Among crystals of space group P-6m2, a crystal with the wanted Young's modulus

This search covers 9 crystals of space group P-6m2 and looks for a Young's modulus of 148.1 GPa within 20.0 GPa, using PBEsol as implemented in the unnamed plane-wave code for one candidate after another.

The following table collects the volume per atom of the candidates from earlier calculations.

| candidate | volume per atom (Å³) |
|---|---|
| Zr2HfTaN4 | 11.30 |
| BaAlSi | 26.85 |
| ZrNbRuC | 14.26 |
| TaAlMoC | 13.62 |
| Ta2W3C5 | 10.66 |
| SrMgGe | 27.46 |
| Co2SeS | 12.91 |
| TaNb4C2N3 | 10.90 |
| AlInP2 | 22.10 |

To pick candidates we lean on earlier results for crystals of space group P-6m2: those with a larger volume per atom mostly have a lower Young's modulus.

Our first calculation is for Zr2HfTaN4: 431.1 GPa.

The result is above the target. We move to a larger volume per atom and pick AlInP2 (22.10 Å³), which gives 45.1 GPa.

Since we fell short, we look for a smaller volume per atom. ZrNbRuC, at 14.26 Å³, gives 231.2 GPa.

End of search, three runs in total. To reach 148.1 GPa, the crystal would need a volume per atom between 14.26 Å³ and 22.10 Å³, as both the results and the search rule indicate. None of the remaining untried candidates lies there. The closest value we obtained was 231.2 GPa, for ZrNbRuC.